The aim is to establish, by r2SCAN calculations in the unnamed code, the biaxial strain in the (001) plane at which the minimum optical phonon frequency of NbSbO4 (Pna2_1) equals 37.29 cm⁻¹ to within 0.60 cm⁻¹. Runs are limited to -1, -0.5, 0, +0.5 and +1 %, and no intermediate settings are available.

Starting at 0 %, the value obtained is 44.72 cm⁻¹. The result exceeds the target, but one run cannot show the trend. A second run at +1 % gives 37.23 cm⁻¹. That is close enough to the target, and the search stops at this point. Interpolation between the runs suggests that 37.29 cm⁻¹ exactly corresponds to about +0.992 %.